**Selecting a crystal from crystals of three elements by its formation energy**

The aim is to find, among 11 crystals of three elements, a crystal with a formation energy of −1.716 eV/atom, accepted within 0.080 eV/atom. Each candidate is calculated separately with LDA, using SIESTA.

For each candidate, the volume per atom is already known from previous calculations and is listed below.

```
candidate         volume per atom (Å³)
ReMoS4 (C2/m)                   16.561
BaPdO2 (P4/mmm)                 15.124
Si6SnPb (R3m)                   23.363
Au3SnSb (P2/m)                  22.171
NbBiC2 (R3m)                    18.346
In2BiSb (P-4m2)                 35.578
BaNiS2 (P4/nmm)                 20.209
CsLiSe (P4/nmm)                 26.593
LiZnGe (P6_3mc)                 15.188
Ni5CuSn6 (P-3m1)                16.464
Al4GaN5 (Imm2)                  10.407
```

For crystals of three elements, earlier results indicate that the formation energy is mostly higher where the volume per atom is larger. The search uses this to decide which candidate to try.

1. For the first candidate, Au3SnSb, the calculation gives 0.058 eV/atom.
2. To bring the value down, the next candidate should have a smaller volume per atom. The choice is Al4GaN5, at 10.407 Å³, which gives −1.737 eV/atom.

This crystal is the one that was looked for, so the search ends here.